Selection of a crystal of prescribed substitution energy from point defects in crystals that contain hafnium

The target is a substitution energy of 0.7 eV ± 0.1 eV. Among 10 point defects in crystals that contain hafnium, candidates are calculated one by one using LDA (unnamed code).

Previously calculated changes in volume per atom for all candidates are as follows.

\begin{tabular}{lrrr}
\hline
candidate & crystal structure & defect & change in volume (\%) \\
\hline
Hf3Ti3N4O6 & Amm2 & F-doped, cell of 48 atoms & 0.39 \\
HfTa2C3 & Immm & B-doped, −1.5\% biaxial strain in the (001) plane, cell of 30 atoms & 0.29 \\
ZrHf2Ti2N5 & R3m & Sn-doped, cell of 40 atoms & 0.83 \\
ZrHfC & Pmn2\_1 & Mo-doped, cell of 24 atoms & -1.74 \\
HfMnO3 & R3c & Au-doped, cell of 40 atoms & 0.79 \\
HfB2 & P6/mmm & Ti-doped, cell of 24 atoms & -1.57 \\
Hf3TaNb2N6 & P3m1 & V-doped, cell of 48 atoms & -1.06 \\
HfAl3 & I4/mmm & Ta-doped, cell of 40 atoms & -0.70 \\
Hf4CN2 & I4/mmm & S-doped, cell of 35 atoms & 2.58 \\
ZrHfAs3Se & Cmm2 & Si-doped, +3\% biaxial strain in the (110) plane, cell of 24 atoms & -0.22 \\
\hline
\end{tabular}

The selection is guided by earlier results for point defects in crystals that contain hafnium: in these, change in volume per atom and substitution energy mostly increase together. The first candidate, Si-doped ZrHfAs3Se, gives a substitution energy of 1.4 eV. This is above the target, so the next candidate has a smaller change in volume per atom: Ta-doped HfAl3, with a change in volume per atom of −0.70 %. It gives 0.7 eV. As this result lies within tolerance of the target value, this crystal is the one sought.